We want the share of Ga replaced by In that brings the density of GaAlN2 (P3m1) to 4.82 g/cm³. A deviation of up to 0.04 g/cm³ is accepted. The runs use r2SCAN, in VASP. The available settings are 0, 25, 50, 75 and 100 %. No others can be run.

We start at 75 %. The result is 5.30 g/cm³. The result lies above the target, and one run gives no direction. So we also run at 50 %, which gives 5.15 g/cm³. Closer, but not there yet. Going further, to 0 %, gives 4.74 g/cm³. Since the target falls between the values at 0 % and 50 %, we pick 25 % next. It yields 4.95 g/cm³. The target of 4.82 g/cm³ lies between the results for 0 % and 25 %. These are neighbouring settings. Neither result is within the tolerance. The closest is 0 %, at 4.74 g/cm³. A straight line between the two reaches the target at about 10 %.

The runs above are summarised in the table that follows, in the order in which they were made.

```
share replaced (%),density (g/cm³)
75,5.30
50,5.15
0,4.74
25,4.95
```